### Finding a wanted mean nearest-neighbour distance among crystals of two elements

Which of 12 crystals of two elements has a mean nearest-neighbour distance of 2.4633 Å, within 0.0400 Å? We calculate the mean nearest-neighbour distance one candidate at a time with MACE-MPA-0 in MACE 0.3.16. Here are the candidates together with their known mean atomic mass.

| candidate | mean atomic mass (u) |
|---|---|
| VB2 (P6_3/mmc) | 24 |
| MgIn (P4/mmm) | 70 |
| Al2Pb (CdI2 type) | 87 |
| NaIn (Fd-3m) | 69 |
| Ca2N (R-3m) | 31 |
| LuH2 (fluorite) | 59 |
| ScN (WC type) | 29 |
| PtSi (P2_13) | 112 |
| In7Pd3 (Im-3m) | 112 |
| GeSn (wurtzite) | 96 |
| Hf5Te4 (I4/m) | 156 |
| Ir2Si (P6_3/mmc) | 138 |

We let earlier results for crystals of two elements guide the choice. In those, the ones with a higher mean atomic mass mostly have a larger mean nearest-neighbour distance. For MgIn, the first candidate, we obtain 3.1878 Å. That is too high, so the next candidate should have a lower mean atomic mass: VB2, with 24 u. It gives 1.8974 Å. The last two results, joined by a straight line, call for a mean atomic mass of about 44 u. We take Ca2N, the nearest remaining match at 31 u, and get 2.4264 Å. That is a hit: Ca2N gives 2.4264 Å, close enough to 2.4633 Å, found after three runs.